The question here is which strain along [001] under uniaxial stress brings the mean nearest-neighbour distance of NiCuAgSn (Pmm2) to 2.6733 Å, within 0.0006 Å. We answer it with PET-OMat-S calculations in UPET. The possible settings are -3, -1.5, 0, +1.5 and +3 %. Runs at other values are not an option.

A first calculation at 0 % yields 2.6759 Å. That lies above the target. To see which way to go, a second run is made at -3 %, and it gives 2.6812 Å. The last two runs, joined by a straight line, reach the target at roughly +1.5 %. So the next run is at +1.5 %, the nearest setting available, giving 2.6734 Å. With this result inside the tolerance, the search is complete after three runs.